Sought here is the shear strain between [110] and [001] that gives Ga2SbAs (P-4m2) a mean nearest-neighbour distance of 2.565 Å within 0.001 Å. The values come from PBE in GPAW. Runs are possible only at 0, +1.12, +2.25 and +3.38 %.

The search begins at 0 %, with a result of 2.569 Å. Too high: that was the outcome of the first run, made at the end of the available range. With the search now confined to one side, +2.25 % is tried next and gives 2.561 Å. By a linear estimate, the target lies at about +1.1 %. Running at the nearest setting, +1.12 %, yields 2.565 Å. This falls within the tolerance, so the search for 2.565 Å ends with three runs.

The table gives every run in order of execution.

```
strain (%)  mean nearest-neighbour distance (Å)
0                                         2.569
2.25                                      2.561
1.12                                      2.565
```